Here the question is at which share of Pt replaced by Pd the lattice parameter c of AgAu2Pt3 (Amm2) comes to 14.481 Å (within 0.007 Å). Calculations with PBEsol in VASP provide the answer. Runs are available at 0, 33.3, 66.7 and 100 % and at no other settings.

Our first calculation was done at 66.7 %. It yields 14.526 Å. Since the result is too high and one run alone does not show the direction, a second run followed at 0 %. It yields 14.431 Å.

The linear estimate based on the last two runs is about 35 %. Running at 33.3 %, the nearest setting on offer, gives 14.485 Å. That result lies within the tolerance, and no further runs were needed. The search took three runs in total.

All of the runs described above are summarised in the following table, in chronological order.

```
share replaced (%)   c (Å)
66.7                14.526
0                   14.431
33.3                14.485
```